We look for the strain along the line at right angles to a shortest lattice vector under uniaxial stress at which MoSe2 (single layer) has an electron affinity of 3.80 eV, within 0.01 eV. The runs use PBEsol in VASP 6.6.1. The calculations are restricted to the settings 0, +0.5, +1 and +2 %.

A first calculation at +2 % returns 3.89 eV. The first run used a setting at one end of the range, and its value was too high. Only settings on one side remain, so the next run uses +0.5 %. It gives 3.80 eV. This meets the target 3.80 eV within the tolerance. The search ends, having taken two runs.